Which of 15 crystals of 5 elements reaches a mean nearest-neighbour distance of 2.61 Å, within 0.02 Å? We answer by computing candidates in turn with PBE+D4 in CP2K 2026.2. Each candidate is listed with its known mean atomic mass.

```
candidate      structure  mean atomic mass (u)
Al2In2BiSbAs2       Pmm2                 95.52
Ca4Cd4As3PCl4      P-6m2                 62.97
Cu2AuAsSeS3           Cm                 71.77
BiSb3Te3Se2S          Cm                114.71
Ca2Cd2AsPCl2        Pmm2                 60.22
Al3GaSb2AsP           Pm                 62.51
Zn2Cd4Te4SeS          C2                100.15
Cu2AuAsSe3S           Cm                 83.49
Ca4Cd4AsP3Cl4      P-6m2                 57.47
Bi2SbAsTe5Se          Pm                133.16
BiSb3TeSe2S3          Cm                 95.60
AlGa2Tl3TeSe5         Cm                108.50
Cd2Hg2Te2SeS        Pmm2                124.03
Al2GaInAsP3         Pmm2                 50.79
Rb4SrMgZn2F12     I4/mmm                 40.63
```

Earlier results for crystals of 5 elements show that a higher mean atomic mass mostly goes with a larger mean nearest-neighbour distance. This trend guides the choice of candidates.

We start with Cd2Hg2Te2SeS, which gives 2.67 Å. This exceeds the target. The next candidate has a lower mean atomic mass. We choose BiSb3Te3Se2S, with 114.71 u, which yields 2.89 Å. Contrary to the trend, BiSb3Te3Se2S takes us further from the target. This shows that the mean atomic mass does not decide everything. We continue. Since the value is above the target, we try Cu2AuAsSeS3, with a lower mean atomic mass of 71.77 u. This gives 2.31 Å. The last two results define a straight line. It meets the target at a mean atomic mass of roughly 93.98 u. We take Al2In2BiSbAs2 (95.52 u), the nearest candidate left, and obtain 2.60 Å. The search is complete after four runs, as this crystal meets the target within the tolerance.